### Selecting among crystals of three elements by density

The goal is a density of 7.674 g/cm³, within 0.200 g/cm³, and the candidates are 13 crystals of three elements. Calculations with CHGNet 0.3.0 in the chgnet package are done for one candidate at a time. Below is a table of the candidates and their known mean atomic mass.

| candidate | structure | mean atomic mass (u) |
|---|---|---|
| MgSnO3 | cubic perovskite | 38.20 |
| Sn2TeS | P4/mmm | 99.27 |
| YMn6Sn6 | P6/mmm | 86.98 |
| MgZnO2 | P4/mmm | 30.42 |
| HfGeO4 | Pmn2_1 | 52.52 |
| HfVO4 | I-4m2 | 48.90 |
| NbO2F | P4/mmm | 35.98 |
| MnFe2Co | R3m | 56.39 |
| MgZrO3 | Cm | 32.71 |
| AlHgO2 | R-3m | 64.89 |
| CdNiO2 | R-3m | 50.78 |
| Ca2VN3 | C2/c | 28.85 |
| ZrWO5 | I4mm | 50.72 |

The selection is guided by a trend seen in earlier results for crystals of three elements: a higher mean atomic mass mostly comes with a higher density. First, MgZrO3 is calculated, giving 4.328 g/cm³. This is too low, so the next candidate has a higher mean atomic mass: AlHgO2, whose mean atomic mass is 64.89 u. It gives 9.131 g/cm³. From the last two results, a straight line reaches the target at a mean atomic mass of roughly 55.13 u. The remaining candidate closest to this is MnFe2Co, at 56.39 u, and it gives 8.784 g/cm³. The result is above the target. We therefore move to a crystal with a lower mean atomic mass, namely HfVO4 (48.90 u), which gives 6.289 g/cm³. A linear estimate puts the target at a mean atomic mass of about 53.06 u. Of the remaining crystals, HfGeO4 comes closest with 52.52 u, and its calculation gives 7.785 g/cm³. The result lies within the tolerance, which makes this the crystal the search set out to find.